Search for a target electron affinity among films with (001) faces

Among 13 films with (001) faces, a crystal is sought whose electron affinity equals 3.22 eV, within 0.09 eV. Each candidate is calculated in turn with PBE in GPAW 26.7.0. Values of the band gap, taken from earlier calculations, are shown for every candidate in the table.

```
candidate         crystal structure                    film  band gap (eV)
SnF2(001)                  P4_12_12                  10.6 Å           3.25
CaSnO3(001)                    Pnma                  11.2 Å           1.44
BaI2(001)                      Pnma                  10.8 Å           4.08
AgCl(001)                 rock salt                   8.4 Å           1.15
Bi2Se3(001)                    Pnma                  11.4 Å           1.29
MgSiO3(001)                    C2/m                   5.6 Å           2.83
ZrSO(001)                     P2_13                   8.6 Å           2.04
NaBiSe2(001)                  Fd-3m                   6.0 Å           1.65
PbTe(001)                 rock salt                   9.8 Å           0.86
BaSe(001)                 rock salt                  10.0 Å           1.97
Mg3Si3Se2O7(001)                  –  7 Å, Se at the surface           1.04
GeO2(001)                  P4_32_12                   9.1 Å           1.94
MgO(001)                  rock salt                  12.7 Å           3.61
```

Among films with (001) faces, a larger band gap has mostly gone with a smaller electron affinity in earlier results. The choice of candidate follows this. The first candidate is MgO(001), with a calculated electron affinity of 1.62 eV. Since the result falls short of the target, the next candidate is ZrSO(001), with a smaller band gap of 2.04 eV. Its result is 2.96 eV. A linear estimate puts the target at a band gap of about 1.74 eV. Of the remaining crystals, NaBiSe2(001) is nearest, at 1.65 eV, and it yields 3.26 eV. The result matches the target of 3.22 eV within the tolerance, so this is the crystal that was looked for.